For Ga4Te2SeS (P3m1) I look for the biaxial strain in the (0001) plane that brings the maximum zone-centre phonon frequency without LO shift to 294.62 cm⁻¹ within 1.00 cm⁻¹. The runs are PBE+D3(BJ) calculations done in the unnamed plane-wave code. Calculations can be done at -2.4, -1.2, 0, +1.2 and +2.4 % and at no other settings.

I start at -2.4 % and obtain 307.84 cm⁻¹. I began at an extreme setting, and the value came out too high. That leaves the settings on a single side, and of these I take -1.2 % next. The result is 299.29 cm⁻¹.

A linear estimate from the last two runs puts the target near -0.5 %. I run at 0 %, the closest available setting, and get 294.28 cm⁻¹. With this value inside the tolerance, the search is complete after three runs.

Below, in order of execution, are all the runs covered in this entry.

```
strain (%)	max. phonon at Γ, no LO shift (cm⁻¹)
-2.4	307.84
-1.2	299.29
0	294.28
```